**Which of the crystals that contain aluminium has the wanted density**

Calculations with PET-OMat-S in UPET 0.3.1 are used to find which of 13 crystals that contain aluminium reaches a density of 3.9 g/cm³, within 0.3 g/cm³. We go through the candidates one by one. The mean atomic mass is already known for every candidate. It is listed below.

```
candidate      structure  mean atomic mass (u)
Sc2AlBiO6             R3                    42
AlGaNi2Cu2Ru2       P4mm                    68
Al2Ga2AsN3          P3m1                    39
TiAlW4              Cmme                   135
Al2GaPtRu2          Cmmm                    87
AlGaFe4O8          F-43m                    32
Al2BAs3            I-4m2                    48
AlGaAsN             Pmm2                    46
AlI3O9              P6_3                    42
Al2Ga2Sb3P          P3m1                    74
Al2Cd4AgIr           R3m                   100
YAl2N3              C2/c                    31
Al2O3               R-3c                    20
```

Among crystals that contain aluminium, a higher mean atomic mass has mostly gone with a higher density in earlier results. This helps us decide which candidate to try. We start the search with AlGaNi2Cu2Ru2 and obtain 9.0 g/cm³. The value is above the target. We therefore choose Al2O3, which has a lower mean atomic mass of 20 u, and obtain 3.9 g/cm³. This crystal meets the target of 3.9 g/cm³. The search took two runs.